**Finding the biaxial strain in the (001) plane that gives Si2GeN4 (Cc) a chosen effective electron mass**

At which biaxial strain in the (001) plane does the effective electron mass of Si2GeN4 (Cc) come to 0.55 mₑ, within 0.01 mₑ? Calculations with PBEsol in VASP answer this. Runs are available only at the following settings: -1, 0, +1 and +2 %.

Starting at 0 %, the calculation gives 0.47 mₑ. The value is below the target, and a single run cannot tell the direction. A second run at −1 % gives 0.55 mₑ. That is within the tolerance of the target, so the search ends after two runs in total.